For TaNbO5 (Pmc2_1), the strain along [100] under uniaxial stress is adjusted until the mean nearest-neighbour distance comes to 1.946 Å, within 0.003 Å. The mean nearest-neighbour distance is calculated with SevenNet-0 in SevenNet 0.13.0. Runs are available only at -4.5, -3, -1.5 and 0 %.

Run one is at 0 % and gives 1.951 Å. So far the result is too high. Because stretching a crystal usually moves its atoms apart, the search moved to -3 %. That run gave 1.925 Å. The target lies between the results at -3 % and 0 %. The next run is at -1.5 %, between them. It gives 1.936 Å. The settings -1.5 % and 0 % are neighbours. The target of 1.946 Å lies between their results. Neither result is within the tolerance. The closer one is 0 %, with 1.951 Å. A straight line between the two results reaches the target at about -0.5 %.